We look for the number of layers that brings the band gap of MoSe2 (P6_3/mmc) to 1.6 eV, allowing a deviation of 0.1 eV. The runs are LDA calculations carried out in PySCF. The geometries were taken from an earlier relaxation with rev-vdW-DF2, a method different from the one used here. Here the available settings are 1, 2, 3 and 4 layers, and results exist for no others.

Starting at 4 layers, the result is 0.9 eV.

We started at one end of the available settings, and the value there is too low. Only the settings on the opposite side can help, so the next run uses 3 layers and yields 1.0 eV.

The direction was right, but the step was too small. Going on to 2 layers yields 1.2 eV.

The last step went the right way but not far enough, so the next run is at 1 layer, further on. It gives 1.5 eV.

The result agrees with 1.6 eV to within the tolerance, and no further runs are needed.